I tried to determine the biaxial strain in the (010) plane at which Hf2TiN3 (Immm) reaches an in-plane stress of 6.3 GPa, allowing a deviation of 2.0 GPa. All runs were done with PET-MAD-S 1.6 in UPET. Only -3, -1.5, +1.5 and +3 % could be used as settings in my runs.

My first run, at −3 %, gave −21.0 GPa. The value so far was too low. Since more stretching needs more tensile stress, I moved to +1.5 %, which gave 7.6 GPa. The result is within the tolerance, which ended the search after two runs. If I interpolate between the runs, exactly 6.3 GPa would be reached at about +1.30 %.